The task is to find which of 17 crystals that contain zinc has a longitudinal speed of sound of 8.2 km/s, within 0.1 km/s. The longitudinal speed of sound is calculated for one candidate at a time, with r2SCAN in the unnamed code. The following table gives the volume per atom of every candidate, as found in earlier calculations.

```
candidate,volume per atom (Å³)
TiZn3 (Cu3Au type),14.58
ZnCd3Te2S2 (Cmm2),28.36
Mg2ZnCd2HgTe6 (C2),33.59
ZnCdO2 (Cmmm),14.54
YZn2 (cubic Laves),18.80
ZnSe (wurtzite),22.78
HgZnTe2 (P6_3mc),31.90
Zn3CdO4 (Pm-3m),10.71
ZnCo2Si (P4/mmm),10.81
ZnCd3O4 (P-43m),15.03
ZnAl2Se4 (I-4),24.18
ZnIn2 (fluorite),23.32
Mg2ZnO3 (P2_1/m),9.43
Zn2Ge2SbP3 (C2),21.80
Zn4TeSe3 (P3m1),24.18
ZnHg4S5 (I-4m2),24.60
ZnCdAs4 (F222),23.37
```

For crystals that contain zinc, earlier results indicate that the volume per atom and the longitudinal speed of sound mostly move in opposite directions, with a larger volume per atom going with a lower longitudinal speed of sound. We let this guide the search.

HgZnTe2 is calculated first, and its longitudinal speed of sound is 3.2 km/s. That is too low, so the next candidate should have a smaller volume per atom: Mg2ZnO3, with 9.43 Å³, which gives 8.2 km/s. We have therefore found the crystal in question and can stop here.